This entry determines the biaxial strain in the (0001) plane at which the mean nearest-neighbour distance of GaSb (wurtzite) reaches 2.703 Å, within 0.001 Å, using PBE calculations in VASP 6.6.1. Calculations are available only at the following settings: 0, +1.2, +2.4 and +3.6 %.

At 0 %, the starting point, the result is 2.689 Å. So far the result is too low, and stretching a crystal usually moves its atoms apart. The search therefore moves to +1.2 %, which gives 2.704 Å. The search is complete after two runs, since the result lies within the tolerance.